# Ti2CN (P3m1): setting the mean nearest-neighbour distance through the choice of strain along [0001] under uniaxial stress

Which strain along [0001] under uniaxial stress brings the mean nearest-neighbour distance of Ti2CN (P3m1) to 2.1440 Å, within 0.0009 Å? Calculations with PET-OMat-S in UPET 0.3.1 can answer this. Please keep in mind that only -2.4, -1.2, 0, +1.2 and +2.4 % can be computed. Intermediate settings are not accessible.

At 0 %, the calculation gives 2.1370 Å. At this point the result is too low. It is known that stretching a crystal usually moves its atoms apart, so the search moves to +1.2 %. This gives 2.1412 Å.

Linearly, the target would be reached at about +2.0 %. The nearest setting available is +2.4 %, and it yields 2.1457 Å. Neither +1.2 % nor +2.4 % gives a result within the tolerance, although the target of 2.1440 Å lies between their results and the two are neighbouring settings. The search therefore ends with no match. The better of the two is +2.4 %, at 2.1457 Å, and a straight line between the results would meet the target near +1.9 %.